# Finding the pressure that gives AlIn4P5 (Imm2) a chosen band gap

We want the band gap of AlIn4P5 (Imm2) to come to 1.279 eV, give or take 0.030 eV, by changing the pressure. Each run is a calculation with PBE in GPAW. Only the following settings are available for runs: 0, 2, 4, 6 and 8 GPa.

A first calculation at 0 GPa yields 0.861 eV.

An initial calculation at the limit of the range gave a value below the target. Only settings in one direction are therefore left, and 2 GPa follows with 1.023 eV.

The linear estimate from the last two runs is about 5.2 GPa. The nearest setting we can use is 6 GPa, and it yields 1.294 eV.

This result is close enough to the target of 1.279 eV, and we stop here after three runs.